A computational search of crystals that contain selenium for a specified effective electron mass

This search targets an effective electron mass of 0.045 mₑ, within 0.006 mₑ, among 12 crystals that contain selenium. Each candidate is calculated separately with HSE06 in the unnamed code.

Below, each candidate is given with its band gap from prior calculations.

```
candidate            band gap (eV)
CdCu2SnSe3S (Cm)               0.8
CuAgHgSnSe4 (I-4)              0.3
ZnAu2SnSe3S (Cm)               0.5
GaAg2BSe2S2 (C2)               2.3
MgCd3Se4 (P-43m)               2.0
LiGa3As2Se2 (P-4m2)            1.6
ZnSe (R3m)                     2.4
MgCdSe2 (P-4m2)                2.4
ZnCd2HgSe4 (Cm)                1.1
Mg3CdSe4 (P-43m)               3.0
Ga3AuAs2Se2 (P-4m2)            0.4
Mg2Zn3SeS4 (I-4m2)             3.5
```

Guided by earlier results for crystals that contain selenium, in which the effective electron mass is mostly larger where the band gap is larger, the search proceeds accordingly. We start with Mg2Zn3SeS4, which gives 0.214 mₑ. The value is too high. Next comes CuAgHgSnSe4, with a smaller band gap of 0.3 eV, giving 0.045 mₑ. No further candidates need to be examined, since this crystal meets the tolerance.